## On the biaxial strain in the (0001) plane required for a given in-plane stress of SiP2O7 (P6_3/m)

For SiP2O7 (P6_3/m), the biaxial strain in the (0001) plane is sought at which the in-plane stress comes to 2.9 GPa, within 0.3 GPa. Each run is a calculation with revTPSS in VASP. The set of settings at which calculations were possible is limited to -2, -1, +1 and +2 %.

Calculated at -1 %, the value is -1.5 GPa. The search has so far produced a value that is too low. As more stretching needs more tensile stress, the next run is made at +1 %, which returns 1.4 GPa. A straight line through the preceding two runs meets the target at approximately +2.0 %. Since +2 % is the nearest setting available, the calculation is made there, giving 2.7 GPa. With this result inside the tolerance, the search is complete after three runs.